I now ask what biaxial strain in the (010) plane brings the density of P (Cmce) to 2.829 g/cm³, allowing a tolerance of 0.006 g/cm³. To find out, I carried out a series of PBE+D3(BJ) calculations in VASP 6.6.1. Calculations are available only at the following settings: 0, +0.8, +1.6 and +2.4 %.

The run at 0 %, with which I began, gives 2.916 g/cm³.

The value so far is too high. Since stretching a crystal usually lowers its density, I move to +1.6 %, which gives 2.826 g/cm³.

That is close enough to 2.829 g/cm³, and the search is complete.

An interpolation between the runs puts the setting for exactly 2.829 g/cm³ at roughly +1.547 %.